**Searching crystals of space group C2/m for a target minimum direct gap**

The goal is a minimum direct gap of 0.63 eV, within 0.09 eV, among 13 crystals of space group C2/m. We calculate candidates one by one with PBEsol+D3(BJ) in GPAW. A relaxation with r2SCAN+D3(BJ) provides the crystal structures for these calculations.

For each candidate we already know the mean atomic mass, as listed below.

\begin{tabular}{lr}
\hline
candidate & mean atomic mass (u) \\
\hline
Cd3Bi2S2Cl8 & 73.5 \\
BiBr3 & 112.2 \\
Hg3Bi2S2Cl8 & 91.2 \\
BiI & 167.9 \\
GeSnO3 & 47.9 \\
Sn3Se2S4 & 71.4 \\
SiCl3 & 33.6 \\
Mg3Bi2S2Cl8 & 55.9 \\
BiCl & 122.2 \\
AlSe & 53.0 \\
BiBr & 144.4 \\
GaSe & 74.3 \\
Zn3Bi2S2Cl8 & 64.1 \\
\hline
\end{tabular}

We choose candidates using a trend from earlier results for crystals of space group C2/m: where the mean atomic mass is higher, the minimum direct gap is mostly smaller.

1. The first candidate is Hg3Bi2S2Cl8, and its minimum direct gap comes out as 2.96 eV.
2. Since the value is too high, we try BiI, which has a higher mean atomic mass (167.9 u). It gives 0.66 eV.

That makes this crystal the one we want, and we stop here.